Calculations with PBEsol in VASP were used to determine the thickness of a film with (001) faces for which AlN (rock salt) reaches an ionisation energy of 4.89 eV, within 0.01 eV. Calculations are available only at 4, 6.1, 8.1 and 10.1 Å, so the answer is limited to these settings.

Starting at 10.1 Å, we obtain 4.85 eV. With the first run at an extreme setting giving too low a value, there was only one way to go, and 8.1 Å was run next, giving 4.89 eV. This is within the tolerance, which ends the search after two runs.